Searching crystals that contain caesium for a chosen minimum direct gap

The target is a minimum direct gap of 1.833 eV, within 0.200 eV, and the candidates are 11 crystals that contain caesium. Calculations with AM05 in VASP are run for one of them at a time. The crystal structures were relaxed beforehand with PBE.

The mean atomic mass is already known for each candidate, as listed below.

```
candidate     structure  mean atomic mass (u)
CsRbBr8              Pc                    86
Cs2Ge2I3Br3        Pmmm                   103
Cs2YAgF6          Fm-3m                    58
Cs2CdSnI6          P4/m                   126
Cs3AlF6           Fm-3m                    54
CsTlBrF2           Imm2                    91
Cs3YbF6           Fm-3m                    69
CsGaBrF2           Imm2                    64
Cs2LaYZn2Te6       C2/m                   116
CsRbI8               Pc                   123
Cs2BrCl            P4mm                    95
```

In earlier results for crystals that contain caesium, the mean atomic mass and the minimum direct gap mostly move in opposite directions: a higher mean atomic mass tends to come with a smaller minimum direct gap. This informs which candidate we take.

We start with Cs2CdSnI6, which gives 1.487 eV.

The value falls short, so we go to CsRbI8, whose mean atomic mass of 123 u is lower. We obtain 1.769 eV.

The search is complete after two runs, since this crystal meets the requirement.